## Finding the biaxial strain in the (0001) plane that gives Mg2AsCl (P3m1) a chosen minimum direct gap

The task is to find the biaxial strain in the (0001) plane at which the minimum direct gap of Mg2AsCl (P3m1) reaches 1.301 eV, within 0.020 eV. Calculations with PBEsol in VASP answer it. Settings are fixed in advance. They are -2.4, -1.2, 0, +1.2 and +2.4 %, and runs are possible at these only.

The first run is at 0 %. It gives 1.167 eV. That is too low. The direction is not yet known. A second run goes at -1.2 %. It gives 1.063 eV. The last two runs suggest, on a straight line, a setting of about +1.5 %. The nearest available one is +1.2 %. At +1.2 %, the value is 1.246 eV. A straight line through the last two runs reaches the target at about +1.9 %. The nearest available setting is +2.4 %. It gives 1.302 eV. This is within the tolerance. The search ends.

The following table gathers every run from the text. Each appears in the order it was made.

```
strain (%)  minimum direct gap (eV)
0                             1.167
-1.2                          1.063
1.2                           1.246
2.4                           1.302
```